The question is which of 11 crystals that contain gold has a degree of spin polarisation near the Fermi level of 77.04 %, to within 2.00 %. Candidates are calculated one after the other with PBE in SIESTA. The following table gives the known mean atomic mass of each candidate.

```json
[
  {"candidate": "ZrMnInAu", "structure": "P4mm", "mean atomic mass (u)": 114.49},
  {"candidate": "BaTiAl4Au4", "structure": "P4mm", "mean atomic mass (u)": 108.10},
  {"candidate": "MnAuSi", "structure": "half-Heusler", "mean atomic mass (u)": 93.33},
  {"candidate": "FeAuIr6", "structure": "P4/mmm", "mean atomic mass (u)": 175.77},
  {"candidate": "FeAuPd6", "structure": "P4/mmm", "mean atomic mass (u)": 111.42},
  {"candidate": "Ni2Au", "structure": "I4/mmm", "mean atomic mass (u)": 104.79},
  {"candidate": "FeNi4Au2", "structure": "R-3m", "mean atomic mass (u)": 97.79},
  {"candidate": "Fe2Co3Au3", "structure": "P-4m2", "mean atomic mass (u)": 109.92},
  {"candidate": "Mn2CoAuSb2", "structure": "R3m", "mean atomic mass (u)": 101.55},
  {"candidate": "InCoAu2Sn2", "structure": "Immm", "mean atomic mass (u)": 134.19},
  {"candidate": "V2CuAuTe4", "structure": "P-6m2", "mean atomic mass (u)": 109.10}
]
```

In crystals that contain gold, the degree of spin polarisation near the Fermi level and the mean atomic mass have mostly varied in opposite directions in earlier results. The search relies on this tendency when choosing candidates. First, Ni2Au is examined. Its degree of spin polarisation near the Fermi level is 71.88 %. The target lies above this value. The next crystal should have a lower mean atomic mass, and Mn2CoAuSb2, at 101.55 u, is chosen. Its result is 68.75 %. For Mn2CoAuSb2, the value moved the wrong way. The mean atomic mass alone does not determine the result. Further candidates are examined. Since the result is too low, a candidate with a lower mean atomic mass is chosen. MnAuSi has a mean atomic mass of 93.33 u and gives 82.82 %. Fitting a straight line through the last two results points to a mean atomic mass of about 96.71 u. FeNi4Au2 is the closest candidate left, at 97.79 u, and gives 76.56 %. At 76.56 %, the value for FeNi4Au2 is close enough to 77.04 %. The search is complete after four runs.